Among 12 crystals of two elements, the task is to find one with a volume per atom of 11.258 Å³, within 0.800 Å³. The volume per atom is calculated with r2SCAN in the unnamed plane-wave code, one candidate at a time.

The following table gives the mean atomic mass of every candidate. These values are known beforehand.

```
candidate   structure  mean atomic mass (u)
Ga2O3              Cm                 37.49
Nb3Sn           Pm-3n                 99.36
CuP         rock salt                 47.26
MnHg        CsCl type                127.76
Ti3Al           P-6m2                 42.65
PbO         CsCl type                111.60
InAs        rock salt                 94.87
PbP2             Pnnm                 89.72
Ga2C3           P-3m1                 35.10
TlBr3      Cu3Au type                111.02
PbTe        CsCl type                167.40
YbRe        CsCl type                179.63
```

Among crystals of two elements, a higher mean atomic mass has mostly gone together with a larger volume per atom in earlier results, and the search uses this to choose the next candidate. Starting with YbRe, the calculated volume per atom is 18.796 Å³. The result is above the target. We therefore move to a crystal with a lower mean atomic mass, namely MnHg (127.76 u), which gives 18.464 Å³. This is too high, so the next candidate has a lower mean atomic mass: PbP2, whose mean atomic mass is 89.72 u. It gives 25.601 Å³. With PbP2, the value moved away from the target despite the rule of thumb, so the mean atomic mass is not the whole story. The search carries on from here. Since the value is too high, the next choice is Ga2C3, with a lower mean atomic mass of 35.10 u. The result is 11.171 Å³. This is the crystal the search was looking for.